Calculations with SevenNet-l3i5 in SevenNet are used to find the share of Te replaced by S for which FeTe2 (Pnnm) attains a mean nearest-neighbour distance of 2.28 Å, to within 0.02 Å. The settings considered here are restricted to 0, 25, 50, 75 and 100 %.

An initial run is made at 25 % and results in 2.39 Å.

As the value lies above the target and one run alone does not indicate the trend, 75 % is tried next, giving 2.28 Å.

This lies within the tolerance, and the search was concluded after two runs.